### A crystal with a prescribed Debye temperature from among crystals that contain selenium

Which of 10 crystals that contain selenium reaches a Debye temperature of 219 K, within 5 K? To answer this, I computed the Debye temperature of one candidate at a time with HSE06 in the unnamed code.

From earlier calculations, I compiled the volume per atom of all candidates, as listed below.

| candidate | volume per atom (Å³) |
|---|---|
| Mg6TeSe5 (C2/m) | 21.358 |
| Mg2Cd3Se5 (I-4m2) | 27.909 |
| Ga2CuAgTe3Se (P1) | 27.763 |
| ZnSe (R3m) | 23.174 |
| Ga2CuPSe2 (I-4m2) | 21.548 |
| Ga2CuAgTeSe3 (P1) | 24.958 |
| CdPb3Se4 (Pm-3m) | 27.878 |
| CdGeSe2 (P4/mmm) | 22.543 |
| Ga2CuAgTe2Se2 (C2) | 26.366 |
| Zn3Be3TeSe5 (Cm) | 20.973 |

Among crystals that contain selenium, a larger volume per atom has in earlier calculations mostly gone together with a lower Debye temperature, and I relied on this to choose the next candidate.

The search opened with CdGeSe2, which yielded 284 K. With the result too high, I selected Ga2CuAgTe2Se2, which has a larger volume per atom of 26.366 Å³. It yielded 224 K. With this result inside the tolerance, I identified this crystal as the one sought.